### Locating the biaxial strain in the (0001) plane at which InSbTe2Se (R3m) attains a given density

At what biaxial strain in the (0001) plane does the density of InSbTe2Se (R3m) reach 6.824 g/cm³, within 0.020 g/cm³? We answer this with PBE+D3(BJ) calculations in VASP. Runs are limited to -4.5, -3, -1.5 and 0 %, and no intermediate settings are available.

We begin at −3 %, which gives 6.706 g/cm³.

So far the value is too low. It is known that stretching a crystal usually lowers its density. The search therefore moves to −4.5 %, which gives 6.823 g/cm³.

With this, the target of 6.824 g/cm³ is met within the tolerance, and the search stops here.